Here we search for the biaxial strain in the (010) plane that brings the mean nearest-neighbour distance of Cd5Hg3Te8 (Pm) to 2.7699 Å, to within 0.0030 Å. Each trial is a calculation with LDA in VASP. Only -3, -1.5, 0, +1.5 and +3 % are available as settings for the runs, and any answer must be chosen from among them.

To get started, we calculate at 0 % and obtain 2.7839 Å. Because the current value is too high, we need to push it the other way. Here a basic physical fact helps: stretching a crystal usually moves its atoms apart. Following it, we choose -3 % and obtain 2.7520 Å. A linear estimate from the last two runs points to roughly -1.3 %. The nearest setting we can use is -1.5 %, which gives 2.7678 Å. That result is close enough to the target, 2.7699 Å, and the search ends after three runs.